At which biaxial strain in the (0001) plane does the density of WS2 (R3m) reach 8.052 g/cm³, within 0.010 g/cm³? We answer this with PET-OMat-S+D3(BJ) calculations in UPET 0.3.1. Only the settings -2.25, -1.5, -0.75 and 0 % are available for runs.

At 0 %, the first calculation yields 7.786 g/cm³. The value so far is too low. Since stretching a crystal usually lowers its density, the next run uses -0.75 %. It gives 7.876 g/cm³. A straight line through the last two points hits the target at about -2.22 %. At -2.25 %, the closest available, we obtain 8.054 g/cm³. This meets the target of 8.052 g/cm³ within the tolerance, and the search stops.